## A target ionisation energy among films that contain fluorine

Here's a search through 8 films that contain fluorine for an ionisation energy of 7.192 eV (tolerance 0.100 eV). Each ionisation energy is a PBE0@PBE calculation in GPAW 26.7.0, done one candidate at a time. The crystal structures were relaxed beforehand with a different method, r2SCAN.

Earlier calculations give the following band gap for the candidates:

```
candidate	crystal structure	film	band gap (eV)
Cs3AlF6(110)	Fm-3m	13.0 Å	7.7
SrBrF(100)	P4/nmm	8.3 Å	6.1
BeF2(0001)	P3_121	7.0 Å	10.2
Cs2PtF6(110)	Fm-3m	6.3 Å	5.7
BaClF(100)	P4/nmm	10.9 Å	6.8
ZnF2(110)	rutile	13.6 Å	6.5
KHF2(100)	I4/mcm	11.2 Å	9.8
BaCdAsF(100)	P4/nmm	4.4 Å	2.1
```

Among films that contain fluorine, the earlier data show band gap and ionisation energy mostly rising together: a larger band gap usually means a higher ionisation energy. The choice of candidates follows that.

1. Starting with Cs3AlF6(110), the calculated ionisation energy is 8.582 eV.
2. Since the result is above the target, I picked a crystal with a smaller band gap, SrBrF(100) with 6.1 eV, and got 7.242 eV.

It's within the tolerance, so this is the one. Total: two runs.